Searching among crystals with the zinc-blende structure for a prescribed transverse speed of sound

This search targets a transverse speed of sound of 2.866 km/s, within 0.100 km/s, among 14 crystals with the zinc-blende structure. Each candidate is calculated separately with PW91 in GPAW. Each candidate's mean atomic mass, known in advance, is given in the table.

```
candidate  mean atomic mass (u)
AlP                        29.0
InAs                       94.9
InSb                      118.3
CdO                        64.2
GaP                        50.3
BAs                        42.9
AlSb                       74.4
InN                        64.4
ZnO                        40.7
InP                        72.9
SiGe                       50.4
HgO                       108.3
GaSb                       95.7
GaAs                       72.3
```

For crystals with the zinc-blende structure, a lower transverse speed of sound has mostly been found together with a higher mean atomic mass, and the selection relies on this.

The first candidate is InSb, with a transverse speed of sound of 1.923 km/s. To raise the result, the search moves to a lower mean atomic mass with GaSb (95.7 u), which gives 2.334 km/s. A straight line through the last two results puts the target at a mean atomic mass of about 66.4 u. Of the remaining candidates, InN comes nearest (64.4 u) and gives 2.810 km/s. This crystal meets the target of 2.866 km/s within the tolerance, so the search stops here.